Which of 16 crystals of space group R3 has a band gap of 1.50 eV within 0.10 eV? Candidates calculated in turn with LDA (VWN) using FLEUR. Before the runs, all structures had been relaxed with PBE.

Mean atomic mass is available for every candidate:

| candidate | mean atomic mass (u) |
|---|---|
| AlIn3O6 | 47 |
| Si5GeSnC5 | 33 |
| AlGa2InO6 | 38 |
| YAl2InO6 | 35 |
| Co3PtSi4 | 61 |
| Li2HfMoO6 | 38 |
| Mg2TiSiO6 | 22 |
| FeRuBi2O6 | 67 |
| Zn2GeSnO6 | 42 |
| Li2MoSnO6 | 32 |
| Sc2RuBiO6 | 50 |
| Ga4Ni3Pt | 81 |
| Al4Ni3Pt | 60 |
| Mg2HfSiO6 | 35 |
| Ni4Si3Ge | 49 |
| Cu6Hg3As4S12 | 67 |

Among crystals of space group R3, those with a higher mean atomic mass have mostly had a smaller band gap in earlier results, so the search uses mean atomic mass as a guide.

Began with Ga4Ni3Pt, which gives 0.00 eV.

To bring the result up, FeRuBi2O6 is calculated next, with a lower mean atomic mass of 67 u. It gives 0.00 eV.

This is too low, so the next candidate has a lower mean atomic mass: Sc2RuBiO6, with 50 u. It gives 0.00 eV.

Below target, so lower mean atomic mass next: Si5GeSnC5, mean atomic mass 33 u, gives 1.52 eV.

This crystal fits. No further candidates checked.